**Finding the biaxial strain in the (0001) plane at which BN (P-6m2) reaches a target minimum direct gap**

Sought: the biaxial strain in the (0001) plane that brings the minimum direct gap of BN (P-6m2) to 4.076 eV, within 0.007 eV. Each run uses non-SCC DFTB+LJ in DFTB+. The crystal structures were relaxed beforehand with rev-vdW-DF2. The choice is limited to -4.5, -3, -1.5 and 0 %, since calculations are possible at these settings and at no others.

A first run at -3 % yields 4.022 eV. Since the result is too low and a single run says nothing about direction, -1.5 % is tried next. The result is 3.977 eV. By a straight line through the last two runs, the target lies at about -4.8 %. Taking the nearest setting, -4.5 %, the result is 4.071 eV. Since the result is within the tolerance, the search ends.